We seek the biaxial strain in the (001) plane at which LaH2 (fluorite) has a strain normal to the plane of -0.46 %, within 0.10 %. The calculations use r2SCAN in the unnamed plane-wave code. The available settings are -1, -0.5, +0.5 and +1 %. No others can be used.

The first run is at +1 %. It gives -1.02 %. The value so far is too low. We know that a crystal that is stretched in a plane usually gets thinner across it. The next setting is therefore -0.5 %. It gives 0.51 %. A linear estimate puts the target at about +0.45 %. The closest setting we can use is +0.5 %. This yields -0.51 %. This is close enough. The search is complete after three runs.